Among 11 crystals of three elements, we look for one whose effective hole mass equals 1.820 mₑ to within 0.060 mₑ. The effective hole mass is calculated with optB88-vdW in CP2K 2026.2, one candidate after another. From earlier calculations we already know the band gap of each candidate, as listed in the following table.

| candidate | structure | band gap (eV) |
|---|---|---|
| Hf4TeSe7 | Cm | 0.3 |
| Hf3GeO8 | P2/m | 2.4 |
| CdH2O2 | P-3m1 | 1.6 |
| Ta2MoO8 | Cmm2 | 1.0 |
| CsCdCl3 | cubic perovskite | 1.7 |
| PbTiO3 | I4/m | 2.4 |
| BiBrO | P4/nmm | 2.1 |
| SnPb3Te4 | Pm-3m | 0.4 |
| ZrHfS4 | C2/m | 0.8 |
| WMo3S8 | Imm2 | 0.9 |
| Pb3I5Br | P3m1 | 2.1 |

Earlier results for crystals of three elements show that those with a larger band gap mostly have a larger effective hole mass, and this guides our choice among the candidates.

We start with SnPb3Te4, whose effective hole mass comes out as 0.062 mₑ. To raise the result, a candidate with a larger band gap is selected: Hf3GeO8 (2.4 eV), giving 1.842 mₑ. This crystal thus meets the target of 1.820 mₑ within the tolerance, and the search is complete after two runs.